Which biaxial strain in the (0001) plane gives Al3InO6 (R3) a mean nearest-neighbour distance of 1.9161 Å, to within 0.0010 Å? Calculations with PBEsol in VASP are used to find out. Consider only 0, +0.8, +1.6 and +2.4 %, since runs at any other setting are not possible here.

Start with 0 %. The result is 1.8985 Å. The current result is too low. It is known that stretching a crystal usually moves its atoms apart. The search therefore moves to +0.8 %, which gives 1.9072 Å. A linear estimate based on the last two runs gives about +1.62 %. At +1.6 %, the nearest available setting, the result is 1.9160 Å. This meets the target of 1.9161 Å within the tolerance. The search ends after three runs.